Screening films with (100) faces by minimum direct gap

The task is to find which of 10 films with (100) faces has a minimum direct gap of 1.52 eV, within 0.05 eV. We calculate the minimum direct gap for one candidate at a time with r2SCAN in VASP. Earlier calculations give the mean nearest-neighbour distance for each of the candidates, as listed below.

| candidate | crystal structure | film | mean nearest-neighbour distance (Å) |
|---|---|---|---|
| NaSbO3(100) | Pnma | 8.2 Å | 1.9977 |
| Al3Ga2Sb5(100) | Imm2 | 8.7 Å | 2.6517 |
| GaTlTe2(100) | I4/mcm | 12.5 Å | 2.8485 |
| AlGa4Sb5(100) | Imm2 | 6.5 Å | 2.6527 |
| Ga5As4P(100) | Imm2 | 7.9 Å | 2.3943 |
| GeSnO4(100) | P-42_1m | 9.2 Å | 1.8918 |
| Al2B3As5(100) | C2 | 12.4 Å | 2.1709 |
| TiSiO4(100) | C2/m | 4.4 Å | 1.7855 |
| B2Te5(100) | I4/m | 7.6 Å | 2.3397 |
| HfSnO4(100) | C2/m | 5.3 Å | 2.0397 |

Earlier results for films with (100) faces show that those with a larger mean nearest-neighbour distance mostly have a smaller minimum direct gap. We use this to guide the choice. First we calculate GeSnO4(100) and get 2.28 eV. To bring the result down, we choose B2Te5(100), whose mean nearest-neighbour distance of 2.3397 Å is larger. Its result is 1.08 eV. Drawing a straight line through the last two points, we expect the target near a mean nearest-neighbour distance of 2.1755 Å. We pick Al2B3As5(100) (2.1709 Å), the nearest remaining, and get 1.08 eV. Too low. We pick NaSbO3(100), whose mean nearest-neighbour distance is smaller at 1.9977 Å, and obtain 1.55 eV. Its value is close enough to 1.52 eV, which makes it the crystal we wanted. The search took four runs.